Runs with MACE-MPA-0+D3(BJ) in MACE are used to find the pressure at which LuYTa2O8 (P2) reaches a volume per atom of 11.911 Å³. A deviation of up to 0.020 Å³ is accepted. Calculations can be done for 0, 1.5, 3 and 4.5 GPa and for no other setting.

A run at 0 GPa comes first. It gives 12.117 Å³. So far the result is too high. Since pressure lowers the volume per atom, the next run uses 3 GPa. The result is 11.860 Å³.

Between 0 GPa and 3 GPa, the value must pass the target. A run at 1.5 GPa gives 11.982 Å³. Between 1.5 GPa and 3 GPa the result passes the target of 11.911 Å³. Still, neither setting comes within the tolerance. We report 3 GPa, with 11.860 Å³, as the closest. The target would be reached at about 2.4 GPa on a straight line between them.